Which of the crystals of space group P4/mmm that contain oxygen has the wanted maximum zone-centre phonon frequency without LO shift

Question: which of the 12 crystals of space group P4/mmm that contain oxygen reaches a maximum zone-centre phonon frequency without LO shift of 823 cm⁻¹, within 20 cm⁻¹? It is answered by calculating one candidate at a time with MACE-MPA-0+D3(BJ) in MACE 0.3.16. Known volumes per atom of the candidates, from earlier calculations, are listed below.

| candidate | volume per atom (Å³) |
|---|---|
| Ba2CaTi3O9 | 12.42 |
| Ba2TiSnO6 | 13.57 |
| Ba2YBiO6 | 16.23 |
| Li2TaNbO6 | 12.43 |
| BaSrSeO | 26.74 |
| Ba2HfTiO6 | 13.73 |
| BaSrSO | 24.66 |
| Ba2ZrTiO6 | 13.98 |
| Yb2SO | 17.42 |
| CaHf2PbO6 | 13.87 |
| ScTaPb2O6 | 13.61 |
| LiZr2BiO6 | 14.17 |

Guide for the choice: in earlier results for crystals of space group P4/mmm that contain oxygen, the maximum zone-centre phonon frequency without LO shift is mostly lower where the volume per atom is larger.

For LiZr2BiO6, the first candidate, the calculation gives 791 cm⁻¹. That is too low, so a crystal with a smaller volume per atom comes next: Ba2TiSnO6, with a volume per atom of 13.57 Å³. It gives 668 cm⁻¹. This is a step in the wrong direction: Ba2TiSnO6 does not follow the rule of thumb, showing that volume per atom is not the only factor. The search continues. Since the value is too low, the search moves to a smaller volume per atom. The choice is Ba2CaTi3O9 (12.42 Å³), which gives 832 cm⁻¹. This is the crystal that was looked for, so the search ends here.